The question is which pressure brings the band gap of WSe2 (2H-MoS2 type) to 1.08 eV, within 0.03 eV. Calculations with PBE+D3(BJ) in the unnamed code answer it. The available settings are -2, -1, 0, 0.3, 1.5, 3, 5, 7.5 and 10 GPa. No others can be run.

Run one is at 0.3 GPa. It gives 0.85 eV.

The value falls short of the target. One run cannot show which way to go. A second run at -2 GPa gives 1.08 eV.

This is close enough to 1.08 eV. The search is complete.